This search runs through 9 crystals that contain germanium, one HSE06 calculation in VASP at a time, until a minimum direct gap of 4.16 eV, within 0.20 eV, turns up. From earlier calculations, the formation energy of each candidate is known. The values are as follows.

| candidate | formation energy (eV/atom) |
|---|---|
| GeSiO3 (cubic perovskite) | -1.7273 |
| SiGe2SnO8 (Immm) | -1.9300 |
| MgGeSe3 (R-3) | -0.5609 |
| GeTe2 (P4_12_12) | 0.0053 |
| In2GeTe (I-42d) | -0.2214 |
| SiGeO4 (F-43m) | -2.3110 |
| BaGeF6 (R-3m) | -3.2462 |
| Ca6GeO8 (Fm-3m) | -2.8033 |
| CdAg2GeSe2S2 (Fmm2) | -0.4118 |

Earlier results for crystals that contain germanium show that those with a higher formation energy mostly have a smaller minimum direct gap. This trend guides the choice of candidates.

First up is GeTe2, yielding 1.76 eV. Since the value lies below the target, we choose MgGeSe3 for its lower formation energy, -0.5609 eV/atom. Its result is 0.81 eV. The value for MgGeSe3 moves the wrong way. Other factors besides the formation energy are at work, so we keep searching. To raise the value, we try SiGe2SnO8, with a formation energy of -1.9300 eV/atom, which is lower. It returns 4.18 eV. This is the crystal the search is after, found after three runs.